At what strain along [1-100] under uniaxial stress does the volume per atom of Zn4Hg4Te5S3 (P3m1) come to 28.06 Å³, to within 0.02 Å³? I looked for it with PBEsol, run in VASP. I can only run it at 0, +1.2, +2.4 and +3.6 %.

I started at +1.2 %. That gives 27.84 Å³.

Right now the value is too low. Since stretching a crystal usually gives it more volume, I moved to +2.4 %. The value there is 27.95 Å³.

Drawing a straight line through the last two points puts the target near +3.6 %. The nearest setting I can use is +3.6 %. It gives 28.07 Å³.

This is close enough to 28.06 Å³. The search ends after three runs.